### Selecting from crystals that contain cobalt by volume per atom

Which of 12 crystals that contain cobalt has a volume per atom of 20.8 Å³, within 0.4 Å³? The search answers this by calculating one candidate at a time with PBE in VASP 6.6.1. The mean atomic mass is known for all candidates. The table lists it.

```
candidate     structure  mean atomic mass (u)
Tm5Co2Sb         I4/mcm                135.53
FeCo2Ni            P3m1                 58.10
SmZnGaCo2        P4/nmm                 80.67
SrInCo5            R-3m                 71.02
CoRh              Fd-3m                 80.92
CoRu2W           P4/mmm                111.23
Al3Co2Ag2            Cm                 59.22
CoNiB              Fmmm                 42.81
MnAlCoSn          F-43m                 64.89
Tb4Co4Ge7        I4/mmm                 91.99
HfCoSb     half-Heusler                119.73
VFeCoSi2           Pbcm                 44.38
```

The choice of candidates is guided by earlier results. For crystals that contain cobalt, those with a higher mean atomic mass mostly have a larger volume per atom.

The first run is for SrInCo5. It gives 15.7 Å³.

The result is too low. So the search turns to a higher mean atomic mass. The choice is CoRu2W, at 111.23 u. Its result is 13.5 Å³.

The result for CoRu2W departs from the expected trend. The mean atomic mass does not account for everything. Further candidates follow. To raise the result, we choose a higher mean atomic mass. The candidate Tm5Co2Sb (135.53 u) gives 23.3 Å³.

The last two results define a straight line. It reaches the target at a mean atomic mass of about 129.33 u. HfCoSb is nearest among those left, at 119.73 u, and it gives 20.6 Å³.

This is within the tolerance. This crystal is the one sought.